Which of 8 crystals of three elements has a volume per atom of 11.36 Å³, within 0.01 Å³? Calculations in LAMMPS with MEAM answer this, one candidate after another. The following table gives one known value per candidate, the mean atomic mass.

| candidate | structure | mean atomic mass (u) |
|---|---|---|
| Mn2Co3Ni3 | P-4m2 | 57.84 |
| MnFe2Ni5 | Cmmm | 57.51 |
| MnFeNi2 | P4mm | 57.04 |
| MnFeCo6 | P4/mmm | 58.05 |
| MnFe2Ni3 | P4/mmm | 57.12 |
| TiAlNi4 | F-43m | 51.60 |
| Fe2Co2Ni | I4mm | 57.65 |
| Mn2CoNi5 | Pmmm | 57.78 |

Earlier results for crystals of three elements help here. In them, mean atomic mass and volume per atom mostly move in opposite directions. The choice of candidate follows from this. MnFe2Ni5 is the first candidate. It gives a volume per atom of 11.41 Å³. The value is too high. We therefore choose a crystal with a higher mean atomic mass. That crystal is Mn2Co3Ni3, with 57.84 u. It gives 11.26 Å³. The result is too low. The search moves to a lower mean atomic mass. The next candidate is Fe2Co2Ni, at 57.65 u. It yields 11.36 Å³. This is within the tolerance of the target. This crystal is the one we were looking for.